## Finding the pressure at which HfTaNb2N4 (P2/m) reaches a target volume per atom

To locate the pressure at which HfTaNb2N4 (P2/m) attains a volume per atom of 10.67 Å³ within 0.02 Å³, we performed r2SCAN calculations in VASP 6.6.1 at several settings. Only the settings 0, 2.5, 5, 7.5 and 10 GPa are admissible in the runs, which means that the search proceeds over these values alone.

We begin at 0 GPa, where the calculation yields 10.92 Å³. As the current result is too high and pressure lowers the volume per atom, the search continues on the side this indicates, with 2.5 GPa. That run gives 10.84 Å³. A straight line through the last two runs reaches the target at about 7.8 GPa. The nearest available setting is 7.5 GPa, and there the calculation gives 10.68 Å³. The result therefore agrees with the target of 10.67 Å³ within the tolerance, and no further runs are needed.